# Going through point defects in crystals that contain tellurium for one with the wanted change in volume per atom

This search goes through 10 point defects in crystals that contain tellurium looking for a change in volume per atom of −1.09 % (tolerance 0.09 %). Each candidate is calculated on its own, using PET-OMAD-S in UPET 0.3.1.

Below is the distance to the site's neighbours per candidate, as found in earlier calculations.

| candidate | crystal structure | defect | mean distance to neighbours (Å) |
|---|---|---|---|
| TaAu3Te2S2 | Cmm2 | 25% Bi, −0.8% biaxial strain in the (010) plane | 2.819 |
| Zn2Be3Cd2Te7 | R3m | 4.76% As | 2.344 |
| Ta2Ag2Te3S3 | Amm2 | 16.7% As | 2.679 |
| SnPb3Te3Se | P4/mmm | Bi-doped, cell of 32 atoms | 3.183 |
| Hg2TeS | R3m | Se-doped, cell of 28 atoms | 2.651 |
| NbAu3Te4 | P-43m | Bi-doped, cell of 32 atoms | 2.788 |
| Sb4Te5Se | P1 | Cl-doped, cell of 40 atoms | 2.943 |
| ZnHg2Te3 | Imm2 | Cd-doped, cell of 30 atoms | 2.809 |
| Hg4Te3Se | P-43m | S-doped, cell of 32 atoms | 2.585 |
| PdTeSe | P3m1 | P-doped, cell of 27 atoms | 2.438 |

For point defects in crystals that contain tellurium, past results show distance to the site's neighbours and change in volume per atom mostly rising together: a larger distance to the site's neighbours, a larger change in volume per atom. That steers the search.

Starting with S-doped Hg4Te3Se: −0.77 %.

Too high, so we chose P-doped PdTeSe, with a smaller distance to the site's neighbours of 2.438 Å. It gives −0.93 %.

Since the value exceeds the target, the next candidate is Zn2Be3Cd2Te7 with 4.76% As, whose distance to the site's neighbours is smaller at 2.344 Å. Its result is −1.15 %.

So this crystal is the one the search was after. Done after three runs.